## A target minimum direct gap among crystals that contain selenium

The question is which of 10 crystals that contain selenium reaches a minimum direct gap of 0.95 eV, with a tolerance of 0.08 eV. HSE12s calculations in VASP test one candidate at a time. Geometries come from a prior relaxation with r2SCAN+D3(BJ).

Already available for each candidate is its mean atomic mass, as follows.

```
candidate  structure  mean atomic mass (u)
In2TeSe        P-3m1                 109.1
Al2TeSe        P-3m1                  65.1
ZrSeS           P3m1                  67.4
Ga2TeSe        P-3m1                  86.5
As3PSe6           Pm                  73.0
SiSe2           Ibam                  62.0
GaSe           P-6m2                  74.3
Se2C          rutile                  56.7
AlSe           P-6m2                  53.0
InSe           P-6m2                  96.9
```

Among crystals that contain selenium, a higher mean atomic mass mostly goes with a smaller minimum direct gap, according to earlier results. The choice of candidate follows this. Calculated first, InSe gives a minimum direct gap of 1.21 eV. Too high, so the search moves to a higher mean atomic mass. In2TeSe, at 109.1 u, gives 0.95 eV. Its result matches the target of 0.95 eV within the tolerance, and the search stops after two runs.